**Setting the minimum direct gap of WMoS4 (P-6m2) by variation of biaxial strain in the (0001) plane**

The aim was to find the biaxial strain in the (0001) plane at which the minimum direct gap of WMoS4 (P-6m2) reached 1.94 eV, within 0.03 eV. This was determined by calculations with r2SCAN in GPAW 26.7.0. The calculations used structures that had previously been relaxed with PBE+D3(BJ). The calculations were restricted to -2.4, -1.2, 0, +1.2 and +2.4 %, and no other settings were available.

At 0 %, the initial calculation yielded 1.64 eV.

This was lower than the target. A single result did not show in which direction to move, so the calculation was repeated at +2.4 %, which gave 1.37 eV.

A linear estimate from the last two runs placed the target near −2.7 %. The run was made at the closest available setting, −2.4 %, and gave 1.95 eV.

This met the target of 1.94 eV within the tolerance, and no further runs were made.